### The density of states near the Fermi level of crystals that contain titanium: a search for a wanted value

Which of these 11 crystals that contain titanium has a density of states near the Fermi level of 0.77 states/eV per atom, within 0.02 states/eV per atom? To find out, we calculate the density of states near the Fermi level candidate by candidate, with PBEsol in the unnamed code.

Before starting, it helps to recall the volume per atom of the candidates, known from earlier calculations:

```
candidate,structure,volume per atom (Å³)
Ti4C3N,R-3m,9.74
TiTa2CrW2,C2/m,15.94
Hf2Ti3N5,I4/mmm,10.26
Ti4W5,P-3m1,15.60
TiW3,Cmmm,15.66
Ti2SeS,P-6m2,15.34
ZrTi2NbN4,R3m,10.22
TiVGe4,F222,14.84
TiNbAl5W,P4/mmm,15.64
TiAgPt2,P-6m2,15.46
TiAl2Ag,I-4m2,15.96
```

The choice is guided by what earlier results show for crystals that contain titanium. Within this group, a larger volume per atom mostly comes with a higher density of states near the Fermi level.

For TiTa2CrW2, the first crystal we calculate, the density of states near the Fermi level is 0.44 states/eV per atom. That lies below the target, so we look for a larger volume per atom. The choice is TiAl2Ag, whose volume per atom is 15.96 Å³, and the result is 0.76 states/eV per atom. Since this falls within the tolerance, this crystal is the answer, found after two runs.